Setting the isotopically pure lattice thermal conductivity at 300 K of SiC (zinc blende) by way of the biaxial strain in the (001) plane

At which biaxial strain in the (001) plane does the isotopically pure lattice thermal conductivity at 300 K of SiC (zinc blende) reach 528 W/(m K), within 3 W/(m K)? Calculations with PBEsol in VASP 6.6.1 should answer this. Only a fixed set of settings can be run here: -0.5, 0, +0.5 and +1 %.

At 0 %, the result is 551 W/(m K).

The value is above the target. To see which way the setting acts, we try +1 % and get 505 W/(m K).

A linear estimate from the last two points puts the target near +0.50 %. We run the closest available setting, +0.5 %, and get 527 W/(m K).

That is within the tolerance, so the search stops here.